Finding the pressure that gives ZnGa6SiN8 (Pm) a chosen lattice parameter a

Which pressure gives ZnGa6SiN8 (Pm) a lattice parameter a of 5.48 Å, within 0.01 Å? We find out by calculation with PET-OMat-S in UPET. Only the settings 0, 3, 6, 9 and 12 GPa are open to us.

At 3 GPa, the first run yields 5.54 Å. So far the value is too high. We know that pressure usually shortens the lattice parameters. The search therefore moves to 6 GPa. The result is 5.51 Å. A straight line through the last two runs reaches the target at about 9.0 GPa. The nearest available setting is 9 GPa. It gives 5.48 Å. This falls within the tolerance. No further runs are needed.